The question is which of 9 films that contain silicon reaches a work function of 3.9 eV, within 0.1 eV. I compute the candidates one by one with PBE in the unnamed code. The table gives the mean nearest-neighbour distance of each candidate, taken from earlier calculations.

| candidate | crystal structure | film | mean nearest-neighbour distance (Å) |
|---|---|---|---|
| Co2NiSi6(10-10) | P-3m1 | 9.9 Å | 2.294 |
| Ni2PtIrSi4(010) | – | 12 Å, Pt at the surface | 2.342 |
| Pd2SiGe(001) | P2_1 | 16.1 Å | 2.454 |
| CoNiSi3Ge(11-20) | R3m | 3.9 Å | 2.311 |
| PdPtSiGe(010) | P2_1/m | 3.6 Å | 2.436 |
| NiPtSi2(010) | Pmn2_1 | 16.2 Å | 2.353 |
| Ti2AlPt2Si3(010) | – | 9 Å, Al at the surface | 2.447 |
| CoNi2PtSi6Ge2(11-20) | – | 8 Å, Pt at the surface | 2.359 |
| Zr3RuW2Si3(010) | Amm2 | 18.3 Å | 2.599 |

Earlier results for films that contain silicon show that those with a larger mean nearest-neighbour distance mostly have a smaller work function. I used this to choose among the candidates. Co2NiSi6(10-10) comes first, and its work function is 4.9 eV. To bring the value down, I pick Zr3RuW2Si3(010), with a larger mean nearest-neighbour distance (2.599 Å), and get 3.9 eV. With this result, the search is complete. This is the crystal I was after.